**Searching crystals that contain tungsten for a target density of states near the Fermi level**

The question is which of 14 crystals that contain tungsten has a density of states near the Fermi level of 0.210 states/eV per atom. A tolerance of 0.030 states/eV per atom is allowed. Each candidate is calculated one at a time with PBEsol in FLEUR. The geometry of each crystal was first relaxed with PBE. The following table shows the mean atomic mass for each candidate. These values are known in advance.

| candidate | structure | mean atomic mass (u) |
|---|---|---|
| VWAs2 | P-3m1 | 96 |
| TaNbWSi6 | I4mm | 70 |
| WP2 | C2/m | 82 |
| WSiC2 | P-4m2 | 59 |
| TiNi3Ir3W | Pmm2 | 123 |
| Nb3W4Mo | Cmm2 | 139 |
| TaW | Cmmm | 182 |
| TaWN2 | Pmm2 | 98 |
| TiVW2 | P2/m | 117 |
| TiWSi4 | Amm2 | 57 |
| HfW2N3 | P-3m1 | 98 |
| HfWN2 | P-3m1 | 98 |
| MgW | Cmmm | 104 |
| WMo4 | I4/mmm | 114 |

We limit the rule to crystals that contain tungsten. For these, earlier results show that a higher mean atomic mass mostly means a higher density of states near the Fermi level. The next candidate is chosen accordingly.

The search begins with TaWN2. It gives 0.400 states/eV per atom. Too high. The next candidate needs a lower mean atomic mass. We take TaNbWSi6, at 70 u. The result is 0.235 states/eV per atom. The result meets 0.210 states/eV per atom. So this crystal is the answer.